## Finding the share of S replaced by Se that gives Zn2Cd2HgS5 (Cm) its wanted formation energy

At which share of S replaced by Se does the formation energy of Zn2Cd2HgS5 (Cm) reach -0.61 eV/atom, within 0.01 eV/atom? Calculations with PBEsol in SIESTA 5.4.2 answer this. Only the settings 0, 20, 60, 80 and 100 % are available for a run, and the search stays within them.

We start at 60 % and obtain -0.54 eV/atom. This is too high, and a single run does not show which way to go. A second run at 80 % gives -0.52 eV/atom.

Since the value moves away from the target, the search continues on the other side at 20 % and finds -0.58 eV/atom. The direction is right, the step too small. At 0 %, further along, we obtain -0.60 eV/atom. The result falls within the tolerance, which completes the search.